# Searching among crystals of space group Pm for a given band gap

The task is to find, among 12 crystals of space group Pm, one whose band gap is 2.5 eV within 0.2 eV. Candidates are calculated one by one with HSE06, using the unnamed code. Geometries were taken from an earlier relaxation with PBE. As a guide, the known mean atomic mass of each candidate is collected in the table that follows.

| candidate | mean atomic mass (u) |
|---|---|
| BaMgSeO | 64 |
| CdNi3Ge4O8 | 44 |
| Zr2HfTiO8 | 45 |
| HfSi5N8 | 31 |
| Zn2CdHgSe4 | 95 |
| Mg3Zn4CdO8 | 36 |
| Si5GeN8 | 23 |
| TaVS5 | 56 |
| HfGeSn4N8 | 60 |
| Zr4Pd3PtSi2Ge2 | 90 |
| SiGe3Sn2N8 | 43 |
| GaIn2Te2S2 | 88 |

Previous results for crystals of space group Pm indicate that a higher mean atomic mass mostly comes with a smaller band gap. Candidates are chosen with this in mind.

Calculated first, Zn2CdHgSe4 has a band gap of 1.1 eV. This is too low, so a crystal with a lower mean atomic mass comes next: GaIn2Te2S2, with 88 u. It gives 0.0 eV. The step to GaIn2Te2S2 did not bring the value closer to the target, despite the rule of thumb. Evidently the mean atomic mass is not the only factor, and the search proceeds. With the last value too low, TaVS5 is taken next, as its mean atomic mass (56 u) is lower. The calculation yields 0.0 eV. The result lies below the target. The next candidate therefore has a lower mean atomic mass, namely Si5GeN8 at 23 u, and gives 5.4 eV. A linear estimate from the two latest results places the target near a mean atomic mass of 41 u. Among the remaining candidates, SiGe3Sn2N8 (43 u) is closest, and its result is 2.6 eV. The crystal sought is therefore this one, found within the tolerance of the target after five runs.